Finding the biaxial strain in the (0001) plane that gives Sb2Te3 (R-3m) its wanted volume per atom

The task: find the biaxial strain in the (0001) plane that gives Sb2Te3 (R-3m) a volume per atom of 31.55 Å³, within 0.06 Å³. We use MACE-MPA-0+D3(BJ) in MACE. The available runs use -4.5, -3, -1.5 and 0 %, and nothing lies in between.

A first run at -4.5 % returns 30.32 Å³.

At this point the value is too low. The next run uses -1.5 %, because stretching a crystal usually gives it more volume, and it gives 31.19 Å³.

A straight line through the last two runs reaches the target at about -0.3 %. The nearest available setting is 0 %, and it gives 31.53 Å³.

With this value inside the tolerance, no further run is needed.